## Finding a wanted minimum direct gap among crystals of space group R-3

Find one of 8 crystals of space group R-3 whose minimum direct gap is 5.0 eV, within 0.1 eV. You compute the candidates one after another using WC in Quantum ESPRESSO. A separate r2SCAN relaxation fixed the crystal structures before this step. The mean atomic mass is known for all candidates and appears in the following table.

| candidate | mean atomic mass (u) |
|---|---|
| ZnGeO3 | 37 |
| Sr3WO6 | 54 |
| LiAsF6 | 24 |
| Ba3WO6 | 69 |
| LiAsCl6 | 37 |
| BiSbO3 | 76 |
| Mg3WO6 | 35 |
| Ca3WO6 | 40 |

We pick candidates with a simple rule that holds for crystals of space group R-3: a higher mean atomic mass usually comes with a smaller minimum direct gap.

The search begins with Ca3WO6. The calculation yields a minimum direct gap of 3.4 eV.

To raise the value, you take LiAsF6, with a lower mean atomic mass (24 u), and obtain 5.7 eV.

Joining the last two results by a straight line, you expect the target at a mean atomic mass of about 29 u. You pick Mg3WO6, at 35 u, and get 3.4 eV.

None of the untried candidates has a mean atomic mass between 24 u and 35 u, the range that the results and the search rule point to. The search therefore ends without a match after three runs. The closest value comes from LiAsF6: 5.7 eV.